The biaxial strain in the (001) plane at which MgHgS2 (P-4m2) reaches a target in-plane stress

Which biaxial strain in the (001) plane gives MgHgS2 (P-4m2) an in-plane stress of -0.45 GPa, within 0.09 GPa? We address this with PET-OMat-S calculations in UPET. Calculations are available only at -2, -1, +1 and +2 %.

The first run, at +1 %, gives 0.42 GPa. The result to date is too high. The next step follows from the fact that more stretching needs more tensile stress. Setting -2 % gives -1.03 GPa. The last two runs define a straight line. This line meets the target at about -0.8 %. We use -1 %, the nearest available setting, and obtain -0.49 GPa. It matches -0.45 GPa within the tolerance. The search ends after three runs.